Task: find the biaxial strain in the (0001) plane at which the minimum direct gap of W2MoS6 (P3m1) reaches 1.76 eV within 0.03 eV, using rVV10 calculations in the unnamed plane-wave code. Only the settings -3, -1.5, 0, +1.5 and +3 % are available for runs.

The first run, at 0 %, gives 1.41 eV.

The value falls short of the target. A second run at −1.5 %, to find the direction, gives 1.58 eV.

Drawing a straight line through the last two results gives roughly −3.1 %. The closest setting, −3 %, yields 1.76 eV.

This matches 1.76 eV within the tolerance. The search ends after three runs.

In order, the runs were as follows.

```
strain (%),minimum direct gap (eV)
0,1.41
-1.5,1.58
-3,1.76
```